I want to find the strain along [11-20] under uniaxial stress at which Al2AsP (R3m) has a volume per atom of 21.581 Å³, to within 0.010 Å³. The runs use GFN1-xTB in tblite. The setup allows runs at -1.5, -0.75, 0, +0.75 and +1.5 %, with no settings in between or beyond these.

The first run, at 0 %, gives 21.446 Å³. The value so far is too low. Since stretching a crystal usually gives it more volume, the next run moves to +1.5 %, which gives 21.582 Å³. With 21.582 Å³ at +1.5 %, the target of 21.581 Å³ is met. The search used two runs. To reach exactly 21.581 Å³, the interpolation between runs suggests about +1.489 %.